### Tuning the volume per atom of Sr2NbVO6 (P4/mmm) by varying the biaxial strain in the (001) plane

We sought the biaxial strain in the (001) plane at which the volume per atom of Sr2NbVO6 (P4/mmm) reaches 12.348 Å³, within 0.020 Å³. The volume per atom was calculated with PBE in Quantum ESPRESSO 7.5. Only -2.25, -1.5, -0.75 and 0 % are available as settings for the runs.

Starting at -0.75 %, we obtain 12.488 Å³.
The current result is too high. Because stretching a crystal usually gives it more volume, the search moved to -1.5 %, which gave 12.357 Å³.
This lies within the tolerance, which ends the search after two runs.